Calculations with r2SCAN in the unnamed plane-wave code serve to locate the strain along [001] under uniaxial stress at which Si5C (I-4m2) reaches a transverse strain of 0.553 %, within 0.050 %. Only the settings -2, -1, +1 and +2 % were available for the runs.

At +1 %, the first run yields -0.257 %.

It is known that a crystal that is stretched in one direction usually shrinks across it. With the current value too low, this points to -2 %, and the result there is 0.577 %.

That result lies close enough to 0.553 %, so no further run is needed.

Between the runs, an interpolation places the setting for exactly 0.553 % near -1.91 %.